## Ca2SiCO6 (R32): locating a target mean nearest-neighbour distance as a function of biaxial strain in the (0001) plane

The biaxial strain in the (0001) plane required for the mean nearest-neighbour distance of Ca2SiCO6 (R32) to reach 1.6173 Å, within a tolerance of 0.0006 Å, is located by a series of SevenNet-l3i5 runs in SevenNet. Runs could be performed at -1.2, 0, +1.2 and +2.4 % only.

The first run, at +2.4 %, gives 1.6291 Å. The current value was too high. Given that stretching a crystal usually moves its atoms apart, a run at +1.2 % was carried out, and 1.6252 Å was found. A linear estimate from the last two runs places the target near -1.2 %, so the closest available setting, -1.2 %, is used next and yields 1.6176 Å. The result falls within the tolerance, and the search was terminated at this point.